The question is at which biaxial strain in the (001) plane the mean nearest-neighbour distance of NiAuSn8 (C222) reaches 2.6996 Å, within 0.0010 Å. I answered it with PBEsol calculations in SIESTA. Calculations can only be done at -3, -2, -1 and 0 %.

I started at 0 %, which gives 2.7231 Å. So far the value is too high. The next setting follows from the fact that stretching a crystal usually moves its atoms apart, which points to −2 %. Its result is 2.7069 Å. Drawing a straight line through the last two results gives roughly −2.9 %. The next run is at −3 %, the nearest available setting, and gives 2.6995 Å. That result is within the tolerance of the target, which ends the search.